Calculations with PBEsol in VASP 6.6.1 are used to determine the pressure at which the change in volume per atom of Zr4GeO10 (I4/mmm) comes to −3.133 %, within a tolerance of 0.200 %. Runs can be made at 4, 8, 12 and 16 GPa, but not at values in between or beyond these.

At 16 GPa, the initial run gives a value of −5.660 %. An extreme setting was used for the first run, and the value it produced is too low. This leaves settings on one side only, and the natural next step is 8 GPa. That run gives −3.042 %. This meets the target of −3.133 % within the tolerance, and so the search is finished.